Search among crystals of space group P1 for a target effective electron mass

The question for this part of the work was which of 11 crystals of space group P1 reaches an effective electron mass of 0.28 mₑ, within 0.05 mₑ. We answered it with PBEsol calculations in SIESTA, one candidate after another.

For each of the candidates, the band gap is available from previous calculations, as shown below.

| candidate | band gap (eV) |
|---|---|
| ZnCu2SiSe3S | 0.98 |
| MgZnSn6O8 | 0.89 |
| Y2AlGa3N6 | 2.37 |
| Mg2Zn5CdO8 | 1.12 |
| Y2TaNbO8 | 2.60 |
| Ga5InAs5P | 0.30 |
| SiGe3N4O2 | 3.09 |
| Ta2SbAsO8 | 2.38 |
| ZrZnCu2Se3S | 0.92 |
| Li2AlGaTeSe3 | 2.15 |
| ZrHf2Si3N8 | 2.56 |

Among crystals of space group P1, a larger band gap has generally gone together with a larger effective electron mass in earlier results, so the search was steered accordingly.

1. The first candidate was ZnCu2SiSe3S, whose effective electron mass came out as 0.13 mₑ.
2. With the value below the target, we moved to Mg2Zn5CdO8, whose band gap of 1.12 eV is larger, and found 0.19 mₑ.
3. The result was too low. We therefore chose a candidate with a larger band gap, Li2AlGaTeSe3 with 2.15 eV, and obtained 0.27 mₑ.

With this result the sought crystal had been found, and no further candidates were examined.